Search over biaxial strain in the (001) plane for a target volume per atom in NiRu3 (Pmm2)

The aim is to find the biaxial strain in the (001) plane that brings the volume per atom of NiRu3 (Pmm2) to 13.289 Å³, within 0.020 Å³. We answer this with LAK in VASP. The available settings are limited to -1.5, -0.75, 0, +0.75 and +1.5 %.

At 0 %, the first calculation yields 13.403 Å³. We know that stretching a crystal usually gives it more volume. As the present value is too high, the search continues with -1.5 % and obtains 13.165 Å³. From a straight line through the two most recent runs, the target lies at roughly -0.72 %. At -0.75 %, the closest available setting, we find 13.282 Å³. This value is within the tolerance, which ends the search.